### Screening crystals that contain mercury for a chosen effective hole mass

Among 8 crystals that contain mercury, one with an effective hole mass of 0.192 mₑ, within 0.020 mₑ, is sought. Candidates are calculated one at a time with PW91 in GPAW. The crystal structures had been relaxed beforehand with PBE.

The following table gives, for each candidate, the band gap obtained in earlier calculations.

```
candidate	structure	band gap (eV)
Mg3CdHg2Te6	Pm	0.5
Mg2Zn3Hg3S8	P3m1	0.4
Zn5Hg3S8	P3m1	0.5
AgHgAsS3	Cc	1.2
HgPbS2	P3m1	0.6
Zn3HgS4	P3m1	0.8
Zn2CdHgTe4	Cm	0.3
ZnBe2Cd4HgSe8	Cm	0.6
```

The choice is guided by earlier results for crystals that contain mercury, in which the effective hole mass is mostly larger where the band gap is larger.

1. First, Zn5Hg3S8 is calculated, giving 0.318 mₑ.
2. Too high. Moving to a smaller band gap, the next candidate is Mg2Zn3Hg3S8 (0.4 eV), which gives 0.311 mₑ.
3. Since the result is too high, Zn2CdHgTe4 is taken next, with its smaller band gap of 0.3 eV. It gives 0.112 mₑ.

The results so far, together with the rule that guided the search, place the band gap of the wanted crystal between 0.3 eV and 0.4 eV, yet no untried candidate falls in that interval. The closest result, 0.112 mₑ, belongs to Zn2CdHgTe4, and the search ends here after three runs.